Runs with PBEsol in the unnamed plane-wave code are made on 13 crystals that contain molybdenum, one candidate at a time, to find one with a formation energy of -0.498 eV/atom to within 0.040 eV/atom.

Values of volume per atom already calculated for the candidates:

| candidate | structure | volume per atom (Å³) |
|---|---|---|
| CsHgMoS4 | F-43m | 47.3 |
| Ta2VMoC2 | P3m1 | 12.5 |
| TiMoGe2 | P4mm | 15.2 |
| Mg14GaMo | Amm2 | 20.7 |
| NiMo3B3 | Cmcm | 10.1 |
| MoSe3 | ReO3 type | 29.1 |
| W3Mo5N8 | C2/m | 9.8 |
| CoCuRhMo | I-4m2 | 12.5 |
| CuMo | R-3m | 13.6 |
| Ta2MoN3 | P-6m2 | 10.4 |
| NbCo2Mo | Cmmm | 13.0 |
| AlCu2Mo3 | P4/mmm | 13.9 |
| Ag2Mo3 | C2/m | 15.7 |

Earlier results for crystals that contain molybdenum show that those with a larger volume per atom mostly have a higher formation energy, which guides the choice here.

1. The first candidate is CsHgMoS4, and its formation energy comes out as -0.327 eV/atom.
2. As the result is above the target, the next candidate should have a smaller volume per atom. MoSe3, at 29.1 Å³, comes out at 0.185 eV/atom.
3. MoSe3 does not follow the rule of thumb: its result is further from the target. Volume per atom alone is not enough to guide the choice, and we go on. As the result is above the target, the next candidate should have a smaller volume per atom. Ta2VMoC2, at 12.5 Å³, comes out at -0.499 eV/atom.

This is the crystal we were looking for, so the search stops here.